A target longitudinal speed of sound among crystals that contain palladium

Among 14 crystals that contain palladium, one with a longitudinal speed of sound of 5.074 km/s, within 0.100 km/s, is sought. Candidates are calculated one at a time with MACE-MPA-0 in MACE 0.3.16.

Earlier calculations supply the mean nearest-neighbour distance for all candidates, which are listed here.

```
candidate	mean nearest-neighbour distance (Å)
Co8PdRu (P2/c)	2.4690
Sc2PdPtSb2 (P-4m2)	2.7466
Co2NiPdSi3Ge (Pm)	2.3044
Cu4PdSn (C2)	2.6611
In4Pd (Ccce)	2.8050
PdWGe (P-62m)	2.5262
MnPd3 (Cu3Au type)	2.7924
FePd3 (I4/mmm)	2.7481
LaNi4Pd (Cmmm)	2.5364
Ga2Pd3Pt3 (Fmmm)	2.7833
PdPtSiGe (Pc)	2.4628
Co3Pd3PtW (P-4m2)	2.6105
Ti2NiPdSi2 (Pmc2_1)	2.4348
PdPtTe4 (Pca2_1)	2.7602
```

Within crystals that contain palladium, mean nearest-neighbour distance and longitudinal speed of sound mostly move in opposite directions in earlier results, with a larger mean nearest-neighbour distance giving a lower longitudinal speed of sound. This guides which candidate comes next.

The search starts with Ti2NiPdSi2, which gives 6.513 km/s.

Since the value is too high, Cu4PdSn follows, with its larger mean nearest-neighbour distance of 2.6611 Å. The result is 4.225 km/s.

By a straight line through the last two results, the target lies at a mean nearest-neighbour distance of roughly 2.5771 Å. Next is Co3Pd3PtW (2.6105 Å), with a result of 4.882 km/s.

Linear estimate from the last two results: a mean nearest-neighbour distance of about 2.5957 Å. The closest remaining candidate is LaNi4Pd, at 2.5364 Å, giving 4.665 km/s.

Against expectation, the value for LaNi4Pd moves off target. Other factors besides mean nearest-neighbour distance play a part, and the search goes on. Since the value is too low, Co8PdRu follows, with its smaller mean nearest-neighbour distance of 2.4690 Å. The result is 5.786 km/s.

The last two results, joined by a straight line, suggest a mean nearest-neighbour distance of about 2.5118 Å. Among the remaining crystals, PdWGe at 2.5262 Å is closest. It gives 5.058 km/s.

This crystal is the one that was looked for, so the search ends here.